Searching crystals that contain germanium for a given minimum direct gap

Using PBE calculations in VASP, one crystal at a time, we look among 10 crystals that contain germanium for a minimum direct gap of 1.46 eV, within 0.10 eV. We begin with the mean atomic mass, already known for each candidate and collected in the table.

| candidate | mean atomic mass (u) |
|---|---|
| NaGe3P3 (Pmc2_1) | 47.69 |
| Li8GePbO8 (Amm2) | 25.74 |
| Ca2Ge (antifluorite) | 50.93 |
| SiGeSnO6 (P2) | 35.05 |
| Ti2PdPtSiGe (Pmm2) | 82.99 |
| Ge3Sn3N8 (Pm) | 49.01 |
| Ag2GeS3 (Cc) | 64.09 |
| Si5Ge6Sn (Pm) | 57.91 |
| RbGeBr3 (cubic perovskite) | 79.56 |
| K2Si2Ge2O7 (P-3m1) | 30.12 |

For crystals that contain germanium, earlier results indicate that mean atomic mass and minimum direct gap mostly run against each other. A higher mean atomic mass tends to mean a smaller value of minimum direct gap, and we let this steer the search.

1. For Ca2Ge, our first candidate, the result is 0.58 eV.
2. Since the result is too low, we choose SiGeSnO6, whose mean atomic mass of 35.05 u is lower. The calculation gives 2.76 eV.
3. The straight line through the two latest results meets the target at a mean atomic mass of about 44.52 u. Among the remaining crystals NaGe3P3, with 47.69 u, is closest, and its result is 1.43 eV.

This crystal is therefore the one we were looking for.